The aim here is to find the thickness of a film with (11-20) faces at which the mean nearest-neighbour distance of HgZnTe2 (R3m) reaches 2.662 Å, within 0.002 Å. This is done with calculations using PET-MAD-S 1.6 in UPET. Calculations can only be carried out at the following settings: 4.5, 6.8, 9.1 and 11.3 Å.

The value at 11.3 Å, the first setting tried, is 2.670 Å. Since the first result was too high and it came from the setting at the very end of the range, the search had to move in the only direction left. This led to 9.1 Å, which gave 2.661 Å. This result is close enough to the target of 2.662 Å, and the search stops after two runs.